## Crystals of three elements screened for a target effective hole mass

This memo describes a search among 14 crystals of three elements for a crystal whose effective hole mass is 1.10 mₑ, within 0.06 mₑ. Each candidate is calculated in turn with vdW-DF-cx in SIESTA.

The table below lists the band gap of every candidate, taken from earlier calculations.

```
candidate,band gap (eV)
WTeS (R3m),0.55
CdGeP2 (I-42d),0.65
SrMgGe (half-Heusler),0.86
GeBi4Te7 (P-3m1),0.43
Li5SbO5 (C2/m),2.45
Li4HI3 (Pm-3m),3.33
ZnGeO2 (P4/nmm),1.29
WSeS (P-6m2),0.85
MgZnSe2 (P3m1),1.75
WSeS (Cm),0.90
GeSnS2 (Cmc2_1),0.63
MgGeP2 (I-42d),1.46
MgGeN2 (Pna2_1),2.55
InAlSb2 (P-4m2),0.43
```

Since earlier results for crystals of three elements mostly pair a larger band gap with a larger effective hole mass, the band gap of each candidate serves as a guide to its effective hole mass.

First, CdGeP2 is calculated, giving 0.12 mₑ. The result is below the target. We therefore move to a crystal with a larger band gap, namely MgGeN2 (2.55 eV), which gives 0.53 mₑ. That is too low. A candidate with a larger band gap is needed, so Li4HI3 (3.33 eV) comes next and gives 1.32 mₑ. The search stops here. Based on the results collected and the rule used for the search, the crystal we are looking for should have a band gap between 2.55 eV and 3.33 eV, but no candidate that has not yet been tried lies in that interval. The nearest value found was 1.32 mₑ, for Li4HI3.